Target volume per atom of CaTiO3 (I4/mcm) and the strain along [100] under uniaxial stress that yields it

Calculations with rigid-ion Morse in LAMMPS 22 Jul 2025 determine at which strain along [100] under uniaxial stress the volume per atom of CaTiO3 (I4/mcm) comes to 11.284 Å³ within 0.007 Å³. The available settings are limited to 0, +0.8, +1.6 and +2.4 %.

The search begins at +1.6 %, which gives 11.375 Å³.

The current value is too high. Since stretching a crystal usually gives it more volume, the next run uses 0 % and gives 11.283 Å³.

The result meets the target of 11.284 Å³ within the tolerance, so the search stops after two runs.